Using PBEsol in VASP 6.6.1, we determine at which share of F replaced by Cl the volume per atom of SrF2 (fluorite) comes to 19.470 Å³, within 0.600 Å³. Keep in mind that runs exist only for 0, 25, 50, 87.5 and 100 %, so the answer must be one of these settings.

The search starts at 100 %, and the value there is 27.572 Å³. The search began at one boundary of the settings, where the value proved too high. Moving to the only side left, it tries 87.5 % and finds 26.261 Å³. A straight line through the last two runs reaches the target at about 23 %. The nearest available setting is 25 %, which gives 19.494 Å³. Since this lies within the tolerance, the search is finished.